**Locating the pressure at which Hf3TiB4 (Cmmm) reaches a target mean nearest-neighbour distance**

The target is a mean nearest-neighbour distance of 2.302 Å for Hf3TiB4 (Cmmm), with a tolerance of 0.002 Å. We vary the pressure and calculate each setting with PBEsol in VASP. The choice is limited to 0, 3, 6, 9 and 12 GPa. Runs at other settings are not possible.

Our starting point is 0 GPa, which gives 2.329 Å.

The result so far is too high, and pressure usually brings the atoms closer together. On that basis the search continues with 3 GPa, which returns 2.316 Å.

From the last two runs, a linear estimate gives about 6.2 GPa. At 6 GPa, the nearest available setting, the result is 2.303 Å.

Since this is within the tolerance, we stop here.